Matching a required density among crystals that contain germanium

Task: find which of 14 crystals that contain germanium has a density of 5.38 g/cm³, within 0.20 g/cm³. Density is calculated one candidate at a time with WC in SIESTA.

Each candidate's mean atomic mass is known in advance:

```
candidate             structure  mean atomic mass (u)
Zn2SiGeN4                    Pc                 35.94
ScInGe2O7                    C2                 37.91
BaGeO3         cubic perovskite                 51.59
LaRhGe3                    I4mm                 91.94
GeSb2Te2Se2               I-4m2                104.18
Si2GeC                      R3m                 35.20
TaNb3Ge2Se2                  C2                 95.36
GeSn3O8                    Immm                 46.40
Ni2Pt2SiGe                 P4mm                101.38
TiTaSiGe                   Pmmm                 82.38
ZrHfCo4Si2Ge2              Amm2                 70.69
ZrGeO4                    P-4m2                 37.98
ZnCdGeO4                   Imma                 44.92
Si7Ge                      R-3m                 33.65
```

Among crystals that contain germanium, a higher mean atomic mass has mostly gone with a higher density in earlier results. The search uses this to choose candidates.

The first candidate is TiTaSiGe, with a density of 8.78 g/cm³. The value is too high. ZnCdGeO4, whose mean atomic mass is lower at 44.92 u, gives 6.31 g/cm³. To bring the value down, Si2GeC (mean atomic mass 35.20 u, so lower) is tried: 3.88 g/cm³. The last two results, joined by a straight line, point to a mean atomic mass of about 41.20 u. Next is ZrGeO4 (37.98 u): 5.92 g/cm³. Zn2SiGeN4 follows, chosen for its lower mean atomic mass of 35.94 u. Result: 5.47 g/cm³. With this result inside the tolerance, this crystal is the answer. The search ends.